For Hf3BC2 (I4/mmm), the pressure giving a change in volume per atom of -3.342 % within 0.200 % is located with PBE calculations in Quantum ESPRESSO 7.5. Only 4, 8, 12 and 16 GPa are supported as settings for new runs.

At 4 GPa, a value of -1.804 % is obtained. A result above the target was obtained at the very first setting, which lay at one end of the range. Only one direction was therefore left open, and 12 GPa was run next, giving -4.983 %. Linear estimation from the last two runs gives about 7.9 GPa. The run is made at 8 GPa, the closest available, with the result -3.456 %. This result lies within the tolerance of the target value, so no further runs were made.

The runs are summarised in the following table, in order of execution.

| pressure (GPa) | change in volume (%) |
|---|---|
| 4 | -1.804 |
| 12 | -4.983 |
| 8 | -3.456 |